Strain normal to the plane of YScV2O8 (I-4) as a function of biaxial strain in the (001) plane

Goal of this search: a strain normal to the plane of 1.472 % for YScV2O8 (I-4), with a tolerance of 0.100 %. The setting varied is biaxial strain in the (001) plane. Calculations use r2SCAN in the unnamed code. Each run must use one of the listed settings. These are -1.5, -0.75, +0.75 and +1.5 %.

We start at -0.75 %. The result is 0.724 %. Here the result is too low. It is known that a crystal that is stretched in a plane usually gets thinner across it. Following this, we try -1.5 %. It yields 1.486 %. Close enough. The target of 1.472 % is reached, and the search ends after two runs.